Here the aim was an effective hole mass of 0.478 mₑ, within 0.010 mₑ, among 13 crystals that contain selenium. Each candidate was calculated in turn at the PBEsol level in GPAW.

Below, the candidates are listed together with their band gap, taken from earlier calculations.

```
candidate             band gap (eV)
Cd4SeS3 (Pm)                  0.848
Zn3TeSeS (Imm2)               1.068
Al3GaTeSeS2 (P1)              1.529
Mg5Zn3TeSeS6 (Cm)             1.300
Mg2Cd2HgSe4S (Pm)             0.490
ZnCd4Se3S2 (Imm2)             0.700
MgCd3Te2SeS (Pmm2)            0.767
CaLuScTe2Se2 (P2/m)           0.454
CdHgSnSe2S2 (C2)              0.774
Cd3TeSeS (Cm)                 0.420
MgZnTeSe (Pmm2)               1.217
AlAgSe2 (I-42d)               1.064
Zn4AlGaAg2Se8 (Amm2)          0.841
```

The choice of the next candidate was based on earlier results for crystals that contain selenium, in which a larger band gap mostly accompanies a larger effective hole mass.

We began with Zn4AlGaAg2Se8, whose effective hole mass comes out as 0.225 mₑ. Next, MgZnTeSe was chosen for its larger band gap of 1.217 eV, since the previous value was too low. It yields 0.309 mₑ. With the value below the target, we turned to Al3GaTeSeS2, whose band gap is larger at 1.529 eV, giving 0.860 mₑ. Following the linear estimate of about 1.313 eV for the band gap, the next candidate was Mg5Zn3TeSeS6 (1.300 eV), which yields 0.474 mₑ. No other candidates were needed, because this crystal meets the target of 0.478 mₑ within the tolerance.